Goal: a minimum direct gap of 5.94 eV ± 0.20 eV among 12 crystals of two elements. Candidates are calculated one by one (SCAN, GPAW). The crystal structures were relaxed beforehand with PBE. Candidates with their known mean atomic mass:

```
candidate,structure,mean atomic mass (u)
GaP,R-3m,50
GeO2,P3_121,35
Sn3N4,Fd-3m,59
BeS,wurtzite,21
SrF2,fluorite,42
GeO2,Pbcn,35
BeTe,wurtzite,68
BeSe,wurtzite,44
GaP,wurtzite,50
Li2O,antifluorite,10
AlN,P6_3/mmc,20
GaAs,zinc blende,72
```

In earlier results for crystals of two elements, mean atomic masses and minimum direct gaps mostly move in opposite directions, a higher mean atomic mass going with a smaller minimum direct gap. This guides the choice.

1. Start with BeSe: 4.53 eV.
2. Below the target, so a lower mean atomic mass is needed: GeO2 (P3_121), at 35 u, gives 3.83 eV.
3. The result for GeO2 (P3_121) moved away from the target, against the rule of thumb, so mean atomic mass is not all that counts. The search continues. To raise the result, we selected a crystal with a lower mean atomic mass: AlN, at 20 u. Its calculation yields 3.80 eV.
4. AlN moves away from the target, so mean atomic mass is not the only factor. Continuing. Since the result was too low, we chose Li2O, with a lower mean atomic mass (10 u). Its result was 5.87 eV.

This crystal is therefore the answer, found after four runs.